Finding the pressure at which SnS2 (CdI2 type) attains a chosen minimum optical phonon frequency

At what pressure does SnS2 (CdI2 type) reach a minimum optical phonon frequency of 219.6 cm⁻¹, within 0.9 cm⁻¹? I addressed this with a series of PBE+D3(BJ) calculations in ABINIT. Calculations can be carried out only at the following settings: 0, 1.5, 3, 4.5 and 6 GPa.

The first run, at 0 GPa, gave 201.3 cm⁻¹. My first run, at an end of the range of settings, fell short of the target. With every remaining setting on one side of it, I continued with 3 GPa and obtained 211.2 cm⁻¹. The last two runs, joined by a straight line, point to about 5.5 GPa. At 6 GPa, the closest available setting, I obtained 219.7 cm⁻¹. This is close enough to 219.6 cm⁻¹ to fall within the tolerance, so no further runs were needed.